Using r2SCAN in VASP 6.6.1, we search for the pressure that brings the effective hole mass of ZnCO3 (R-3c) to 1.587 mₑ, accepting any result within 0.003 mₑ. We did not relax the structures with the same method. They had been relaxed with PBEsol before these calculations. The calculations can be done at 0, 5, 10, 15 and 20 GPa and at no other settings.

The search begins at 0 GPa, with a result of 1.661 mₑ. The first run already used the setting at the end of the range, and its value came out too high. Only settings on one side remain, so the next run used 5 GPa, which gave 1.624 mₑ. A linear estimate from the two most recent runs gives about 10.0 GPa. The nearest available setting is 10 GPa, which yields 1.614 mₑ. A straight line through the last two runs reaches the target at about 23.5 GPa. The nearest setting available is 20 GPa, and it gives 1.579 mₑ. The target is now bracketed by 10 GPa and 20 GPa. A run at 15 GPa, in between, gives 1.587 mₑ. This lies close enough to the target value of 1.587 mₑ, so no further runs are needed.